The minimum direct gap of AlInCu2O4 (C2/m) as a function of biaxial strain in the (010) plane: work so far

At which biaxial strain in the (010) plane does AlInCu2O4 (C2/m) reach a minimum direct gap of 1.06 eV, within 0.01 eV? We settle this with PBEsol calculations done in VASP. The calculations can be done at -1, -0.5, 0, +0.5 and +1 % and at no other settings.

Our first calculation was done at 0 %. It gives 1.15 eV.

The value is above the target. With only one point we cannot yet see the direction, so the next run was at -0.5 %, giving 1.19 eV.

A straight line through the last two runs reaches the target at about +1.12 %. The nearest setting available is +1 %, and it gives 1.06 eV.

This lies close enough to the target value of 1.06 eV, so no further runs are needed.